## A search over the share of Ge replaced by Sn for a wanted volume per atom of Ni2Pd4Ge3 (Amm2)

The question here is which share of Ge replaced by Sn gives Ni2Pd4Ge3 (Amm2) a volume per atom of 15.9 Å³, to within 0.1 Å³. Calculations with MACE-MPA-0, run in MACE 0.3.16, are used to answer it. Calculations are available only at the following settings: 0, 33.3, 66.7 and 100 %.

We begin at 0 %, which yields 14.3 Å³.
The starting setting was the most extreme one available, and the value it produced was too low. It follows that the answer must lie among the settings on one side only. The next step therefore takes 66.7 %, with the result 15.9 Å³.
That is within the tolerance, and no further run is needed.